## Worked example: choosing from films that contain aluminium by electron affinity

Which of 10 films that contain aluminium has an electron affinity of 4.302 eV, to within 0.050 eV? The electron affinity is calculated with r2SCAN in VASP, one candidate at a time.

Earlier calculations have provided the mean nearest-neighbour distance for every candidate. These are collected in the following table.

```
candidate          crystal structure    film  mean nearest-neighbour distance (Å)
AlIn2SbAs2(100)                 Imm2   4.3 Å                               2.5394
Sc4AlN5(010)                    Immm   8.9 Å                               2.1497
Al2SbAs(11-20)                  P3m1  12.5 Å                               2.4952
Al2In3As3P2(010)                  Cm   4.1 Å                               2.3992
Al2GaSb2As(010)                 Imm2  12.7 Å                               2.5309
AlN(110)                 zinc blende  10.8 Å                               1.8491
NbAlO4(001)                     C2/m  12.3 Å                               1.8586
Al3GaBiAs3(11-20)                R3m  10.3 Å                               2.4785
Al3Sb2As(010)                   Imm2  12.7 Å                               2.5316
Al2GaIn2P5(11-20)                R3m   8.0 Å                               2.3719
```

Among films that contain aluminium, a larger mean nearest-neighbour distance has mostly gone with a larger electron affinity in earlier results, and this guides which candidate to try. Take Al2GaIn2P5(11-20) first. Its calculated electron affinity is 4.007 eV. The target has not been reached, and so the next choice is Al2GaSb2As(010), with a larger mean nearest-neighbour distance (2.5309 Å). This gives 4.271 eV. With this result we have found the crystal sought, and the search ends.